Finding the pressure that gives HfCo2 (cubic Laves) a chosen volume per atom

Calculations with LDA in VASP 6.6.1 are used to find the pressure at which the volume per atom of HfCo2 (cubic Laves) comes to 12.169 Å³, within 0.030 Å³. Only the settings 0, 3, 6, 9 and 12 GPa are available for runs.

A first run is made at 6 GPa. It gives 12.218 Å³. It is known that pressure lowers the volume per atom. As the value obtained so far is too high, the search moves to 12 GPa, and the result there is 11.954 Å³. The target falls between the values at 6 GPa and 12 GPa. A run at 9 GPa, between the two, gives 12.082 Å³. The search ends without a match. The target, 12.169 Å³, lies between the results of the neighbouring settings 6 GPa and 9 GPa, and both miss it by more than the tolerance. The nearest is 6 GPa at 12.218 Å³, and linear interpolation places the target near 7.1 GPa.

All runs from the preceding steps appear in the table below, kept in the order in which they were made.

```
pressure (GPa)  volume per atom (Å³)
6                             12.218
12                            11.954
9                             12.082
```